Finding the strain along [0001] under uniaxial stress at which ZrMoCN (P3m1) reaches a wanted volume per atom

This search targets a volume per atom of 11.77 Å³ (within 0.01 Å³) for ZrMoCN (P3m1), varying the strain along [0001] under uniaxial stress. All runs use PET-MAD-S 1.6 in UPET 0.3.1. Runs can be performed at -3, -1.5, 0, +1.5 and +3 %, but not at any intermediate setting.

Our first run is at -1.5 % and gives 11.66 Å³. The value we have is too low, and stretching a crystal usually gives it more volume. This places the next run at +1.5 %, which returns 11.78 Å³.

That result meets the target of 11.77 Å³ within the tolerance, and we stop after two runs. By interpolation, the setting for exactly 11.77 Å³ is close to +1.25 %.